Which of 10 crystals that contain zinc has a band gap of 2.93 eV, within 0.10 eV? We calculate the band gap for one candidate at a time, with PBE0 in VASP. The atom positions and cell shapes come from an earlier relaxation with r2SCAN. We already know the mean atomic mass of all candidates. Here it is.

\begin{tabular}{lrr}
\hline
candidate & structure & mean atomic mass (u) \\
\hline
Zn5Te2Se2S & Imm2 & 77.21 \\
Mg3Zn3Al4N8 & C2 & 27.17 \\
ZnCd2HgSe2S2 & Aem2 & 89.11 \\
Mg2ZnO3 & P-6m2 & 27.00 \\
Mg2ZnO3 & P-3m1 & 27.00 \\
ZnSnSbP & Cc & 84.21 \\
ZnPb3SeS3 & Pm & 107.77 \\
ZnCd5SeS5 & P31m & 72.23 \\
Mg2ZnO3 & P6\_3/mmc & 27.00 \\
Mg3Zn3In4N8 & C2 & 46.69 \\
\hline
\end{tabular}

For crystals that contain zinc, earlier results point one way. When the mean atomic mass is higher, the band gap is mostly smaller. That helps decide which candidate to try.

The first candidate is ZnPb3SeS3. Its band gap comes out at 2.26 eV. Too low. ZnCd2HgSe2S2 has a lower mean atomic mass, namely 89.11 u, so it comes next. It gives 2.09 eV. The rule of thumb fails for ZnCd2HgSe2S2. Its result lies further off. Clearly the mean atomic mass is not the only factor, so the search goes on. To bring the value up, we need a lower mean atomic mass. ZnCd5SeS5 has 72.23 u and gives 2.87 eV. That is close enough to 2.93 eV. The search among the crystals ends here.